### Al3InP4 (Amm2): setting band gap by strain along [100] under uniaxial stress

At which strain along [100] under uniaxial stress does Al3InP4 (Amm2) reach a band gap of 2.170 eV, within 0.007 eV? Runs with HSE06@PBE in GPAW 26.7.0 answer this. The crystal structures used here had been relaxed with PBE. The available settings are 0, +0.75, +1.5 and +2.25 %, and no others can be run.

At 0 % the result is 2.103 eV. Starting at an end of the range gave a value that was too low. That leaves settings on one side only. The next run uses +1.5 % and gives 2.232 eV. Drawing a line through the last two results gives about +0.78 %. At +0.75 % the result is 2.169 eV. The target is met within tolerance after three runs. No further runs.